Our question concerns CuInS2 (P-4m2): which share of S replaced by Se yields a reflectance at 589 nm of 21.14 % within 0.20 %? We proceed by running r2SCAN (shifted to the B3LYP gap) calculations in VASP 6.6.1. Since calculations could be done at 0, 12.5, 62.5 and 87.5 % only, the question must be answered among these values.

A first calculation at 87.5 % yields 25.55 %. Too high at the outermost setting: the remaining candidates all lie on one side. Moving to 62.5 %, we obtain 24.43 %. The last step went the right way but not far enough, so we move on to 12.5 %. It gives 21.86 %. The step helped but was too small, so we continue to 0 % and find 21.14 %. This lies within the tolerance, so 21.14 % counts as reached after four runs in total.